### Pressure required for a target density in Sr2NiIrO6 (I4/m)

The pressure at which the density of Sr2NiIrO6 (I4/m) reaches 7.04 g/cm³, within 0.04 g/cm³, is sought by calculations with MACE-MPA-0 in MACE. Runs are possible only at the following settings: 0, 4, 8, 12 and 16 GPa.

At 16 GPa, a value of 7.53 g/cm³ is obtained in the first run. Because pressure raises the density, and the value so far is too high, the search was moved to 12 GPa. A value of 7.38 g/cm³ was found. A straight line through the last two runs reaches the target at about 2.9 GPa. The nearest available setting, 4 GPa, gives 7.03 g/cm³. The tolerance is met, and the search is concluded after three runs.